Which share of Si replaced by Ge brings the density of HfCo2Si2 (I4/mmm) to a set value?

You vary the share of Si replaced by Ge for HfCo2Si2 (I4/mmm) until its density comes to 9.0 g/cm³ within 0.1 g/cm³. The calculations run in VASP with N12. You can run the calculation only at 0, 25, 50, 75 and 100 %.

At 25 %, the first calculation yields 9.4 g/cm³. Too high, and with only one point you cannot tell the direction. The next run, at 0 %, gives 9.0 g/cm³. The value is within the tolerance, and the search ends after two runs.